## Matching a target band gap of Si5SnC6 (P3m1) through adjustment of the pressure

Calculations with r2SCAN in the unnamed code are used to find the pressure at which the band gap of Si5SnC6 (P3m1) matches 0.987 eV, with a tolerance of 0.005 eV. Runs were possible at 0, 1.5, 3, 4.5 and 6 GPa only, and the discussion below is confined to these settings.

Beginning at 0 GPa, the first run returns 1.080 eV. With the initial run placed at the end of the range and its result lying above the target, every remaining candidate setting lies on a single side. Of these, 3 GPa is taken next, and it gives 1.032 eV. A linear estimate based on the last two runs places the target near 5.8 GPa. The closest setting that can be used is 6 GPa, and there the result is 0.986 eV. With this result, the target of 0.987 eV is met within the tolerance, and the search concludes after three runs.